Search among crystals of space group P-1 for a crystal with a given band gap

Among 9 crystals of space group P-1, we look for one with a band gap of 1.587 eV within 0.100 eV, calculating candidates one at a time with PBE+D3(BJ) in GPAW. Previously calculated mean nearest-neighbour distances of the candidates are given in the table below.

| candidate | mean nearest-neighbour distance (Å) |
|---|---|
| ReSeS | 2.4116 |
| Ti2NbSnS8 | 2.4492 |
| AsPF10 | 1.6883 |
| MnReS4 | 2.2845 |
| SbI3F8 | 2.0136 |
| BiPF10 | 1.7891 |
| MoTe4Br | 2.7599 |
| SbPF10 | 1.7449 |
| ZrTiCl8 | 2.3248 |

Earlier results for crystals of space group P-1 show that those with a larger mean nearest-neighbour distance mostly have a smaller band gap, which guides the choice. The search begins with Ti2NbSnS8, with a band gap of 0.000 eV. Being too low, the result calls for a smaller mean nearest-neighbour distance. SbI3F8, with 2.0136 Å, gives 1.538 eV. This is within tolerance: SbI3F8 gives 1.538 eV, found in two runs.